### Finding the biaxial strain in the (001) plane that gives HfTiSiGe (P2_1/m) a chosen mean nearest-neighbour distance

The mean nearest-neighbour distance of HfTiSiGe (P2_1/m) is to be brought to 2.590 Å, within 0.001 Å, by a suitable choice of biaxial strain in the (001) plane. The calculations use CHGNet 0.3.0 in the chgnet package. For this question the available settings are 0, +0.8, +1.6 and +2.4 %. No other values can be computed.

The first run, at 0 %, gives 2.581 Å.

It is known that stretching a crystal usually moves its atoms apart. As the value obtained so far is too low, the search moves to +1.6 %, and the result there is 2.600 Å.

A straight line through the last two runs reaches the target at about +0.76 %. The nearest available setting is +0.8 %, which gives 2.590 Å.

At +0.8 %, the value of 2.590 Å meets the target of 2.590 Å, after three runs.

The table below lists every run described above, in the order in which it was made.

```
strain (%),mean nearest-neighbour distance (Å)
0,2.581
1.6,2.600
0.8,2.590
```